### Tuning the density of GaN (wurtzite) by biaxial strain in the (0001) plane

The aim here is a density of 6.18 g/cm³ for GaN (wurtzite), accurate to 0.02 g/cm³, and the setting to vary is the biaxial strain in the (0001) plane. All runs use PET-OMat-S+D3(BJ) in UPET. The calculations are limited to a fixed set of settings, namely -1.6, -0.8, 0, +0.8 and +1.6 %, and no values in between are available.

At −0.8 %, the starting point, the result is 6.12 g/cm³. The value so far is too low. Since stretching a crystal usually lowers its density, the next setting should lie on the side this indicates, and so we take −1.6 %, which gives 6.19 g/cm³. That meets the tolerance, and we can stop after two runs. For exactly 6.18 g/cm³, interpolation between the runs gives a setting of about −1.486 %.